**AlInSbP (Pmm2): strain along [001] under uniaxial stress required for a given band gap**

Task: find the strain along [001] under uniaxial stress that brings the band gap of AlInSbP (Pmm2) to 0.710 eV (tolerance 0.004 eV). Method: rSCAN, program: GPAW. The geometries come from an earlier relaxation with PBEsol. The set of settings for which results can be obtained is limited to -3, -2, -1 and 0 %.

At -1 %, the first run yields 0.664 eV. This is too low. One run does not show which way to go, so a second run is made at -2 %. It gives 0.696 eV. The step was in the right direction but too small. At -3 %, further along, the value is 0.712 eV. This meets the target 0.710 eV within the tolerance. The search ends, having taken three runs. An exact value of 0.710 eV corresponds, by interpolation, to about -2.88 %.